This brief searches 9 films with (100) faces that contain boron for one whose maximum atomic spin moment is 1.700 μB, to within 0.070 μB. Each candidate is calculated in turn with PBE, using VASP. For each candidate, the density of states near the Fermi level is already available from earlier calculations.

| candidate | crystal structure | film | DOS within 0.2 eV of the Fermi level (states/eV per atom) |
|---|---|---|---|
| YFe2B2(100) | I4/mmm | 5.4 Å | 0.626 |
| Mn2AlB2(100) | Cmmm | 10.1 Å | 0.508 |
| FeNiB2(100) | I-4m2 | 4.4 Å | 0.613 |
| MnCoB2(100) | Pmn2_1 | 7.6 Å | 0.483 |
| FeW2B2(100) | Immm | 7.9 Å | 0.567 |
| MnCrB8(100) | C2/m | 5.4 Å | 0.458 |
| FeCoB2(100) | Pmn2_1 | 9.0 Å | 0.611 |
| Co2MoB4(100) | Immm | 4.5 Å | 0.674 |
| MnCo2B3(100) | – | 8 Å, Mn at the surface | 0.504 |

The choice here is guided by earlier results for films with (100) faces that contain boron: a higher density of states near the Fermi level mostly comes with a smaller maximum atomic spin moment.

For Co2MoB4(100), the first candidate, the calculated maximum atomic spin moment is 0.710 μB.

This is too low, so a crystal with a lower density of states near the Fermi level is tried next: FeCoB2(100), whose density of states near the Fermi level is 0.611 states/eV per atom. It gives 2.084 μB.

A linear estimate from the last two results places the target near a density of states near the Fermi level of 0.629 states/eV per atom. The closest remaining candidate is YFe2B2(100) (0.626 states/eV per atom), which yields 1.735 μB.

This crystal is the one that was looked for, and the search ends here.